At which strain along [110] under uniaxial stress does the density of Mg2ZnCdO4 (P4/mmm) come to 5.40 g/cm³, within 0.01 g/cm³? This is found out here by a series of calculations with PBE, carried out in VASP. For this question, the settings at which runs can be carried out are -2, -1, 0, +1 and +2 %, and no others.

First, the calculation is run at 0 %, giving 5.45 g/cm³.
So far the result is too high. It is known that stretching a crystal usually lowers its density. Accordingly, +2 % is tried next, and 5.40 g/cm³ is obtained.
The result is close enough to the target, 5.40 g/cm³, and no further runs are needed. In total, two runs were made.